This search seeks the pressure for which the lattice parameter c of K4PbO4 (P-1) equals 9.73 Å within 0.01 Å. All runs are PET-OMAD-S calculations in UPET 0.3.1. Only the settings 0, 0.5, 1 and 1.5 GPa are available for calculation.

The search starts at 0 GPa, which gives 9.91 Å. The last result was too high. The relevant physical fact is that pressure usually shortens the lattice parameters. Accordingly, 1 GPa was chosen next. This run gave 9.79 Å. From a straight line through the last two results, the target lies at about 1.50 GPa. The next run is at 1.5 GPa and gives 9.73 Å. This result matches the target of 9.73 Å within the tolerance. The search ends here, after three runs.